Finding the biaxial strain in the (001) plane that gives AlGa3O6 (Cm) a wanted minimum direct gap

We want the minimum direct gap of AlGa3O6 (Cm) to come to 2.80 eV, within 0.03 eV, by changing the biaxial strain in the (001) plane. Calculations with optB88-vdW in CP2K 2026.2 show when it does. All structures had first been relaxed with a separate method, PBEsol. The choice is limited to -1.6, -0.8, 0, +0.8 and +1.6 %, the only settings at which runs can be made.

We start at 0 % and get 2.87 eV. That is too high, and one run does not show which way to go, so we try +1.6 %. It gives 2.59 eV. Between 0 % and +1.6 % the result crosses the target. At +0.8 %, inside that range, it is 2.74 eV. No setting hits the target. The neighbours 0 % and +0.8 % give results on either side of 2.80 eV, but neither is within the tolerance. The closer one is +0.8 %, with 2.74 eV. A straight line between the two reaches 2.80 eV at about +0.43 %.